The question here is at which share of Al replaced by Ru the lattice parameter c of Al (I4/mmm) reaches 4.02 Å, to within 0.01 Å. We answer it with r2SCAN calculations in VASP. Any answer must be taken from the settings that can actually be run, which are 0, 1.56, 3.12 and 6.25 %.

The first run, at 1.56 %, gives 3.98 Å. That is too low, and a single run does not show which way to go, so a second run is made at 6.25 %. It gives 3.95 Å. That moved away from the target, so we turn round and try 0 %, on the other side, which gives 4.02 Å. That is close enough to the target of 4.02 Å, and the search stops after three runs.